At what pressure does Ag (fcc) arrive at a mean nearest-neighbour distance of 2.8434 Å, give or take 0.0030 Å? The search below answers this with r2SCAN calculations in VASP. Runs are available at 0, 2.5, 5 and 7.5 GPa and at no other settings.

The first run, at 0 GPa, gives 2.9041 Å. So far the result is too high. Physics offers a guide here: pressure usually brings the atoms closer together. Following that hint, the next run uses 5 GPa and yields 2.8626 Å. Fitting a straight line to the last two points puts the target near 7.3 GPa. At 7.5 GPa, the nearest setting available, the result is 2.8452 Å. With that, the target of 2.8434 Å is met within the tolerance, and three runs turned out to be enough.